## Selecting from crystals of space group C2/m by Debye temperature

From a set of 10 crystals of space group C2/m, a crystal with a Debye temperature of 544.66 K, within 7.00 K, is to be found. For this, PET-OMat-S calculations in UPET are carried out on one candidate after another. The table below gives the known mean atomic mass of every candidate.

```
candidate   mean atomic mass (u)
TiNb4N5                     49.0
TiNb4CN4                    48.8
TiMo6                       89.1
WMo5N6                      62.3
ZrTi2N3                     38.2
Ta2MoC3                     82.3
Ta4WMo3N8                   81.7
VCrB2                       31.1
TaNb2C3                     67.1
Hf2Nb3C2N3                  70.2
```

The choice of the next candidate is guided by earlier results for crystals of space group C2/m, in which a higher mean atomic mass is mostly accompanied by a lower Debye temperature.

The first crystal taken up is TiMo6, and its Debye temperature is found to be 407.10 K.

Since the value falls short of the target, the next candidate should have a lower mean atomic mass. The calculation for Hf2Nb3C2N3, whose mean atomic mass is 70.2 u, gives 540.53 K.

This lies within the tolerance, and the crystal is accordingly the one being looked for.